Locating a crystal of required effective hole mass among crystals that contain arsenic

Which of 10 crystals that contain arsenic has an effective hole mass of 0.10 mₑ, within 0.02 mₑ? The effective hole mass is calculated with PBE+D3(BJ) in CP2K, one candidate at a time. All calculations used structures previously relaxed with PBEsol.

The table below gives the band gap of every candidate, taken from earlier calculations.

| candidate | band gap (eV) |
|---|---|
| Al3AsP2 (P3m1) | 1.40 |
| Al4GaAs2P3 (P1) | 1.59 |
| Al5As2P3 (R3m) | 1.41 |
| Mg2As2O7 (C2/m) | 3.14 |
| AlGaAsP (Pmc2_1) | 1.13 |
| Ga3In3As2P4 (Cm) | 0.37 |
| Al4GaAs4P (I-4) | 1.54 |
| Cs2SiAsP (Ima2) | 1.13 |
| Al2GaSb2As (Imm2) | 0.57 |
| AlIn4AsP4 (Imm2) | 0.79 |

Earlier results for crystals that contain arsenic show that those with a larger band gap mostly have a larger effective hole mass. This guides the choice of candidates.

First, Cs2SiAsP is calculated, with an effective hole mass of 0.66 mₑ.

The value is too high. Moving to a smaller band gap, we calculate Ga3In3As2P4, whose band gap is 0.37 eV, and obtain 0.11 mₑ.

The search ends here after two runs: this crystal meets the target.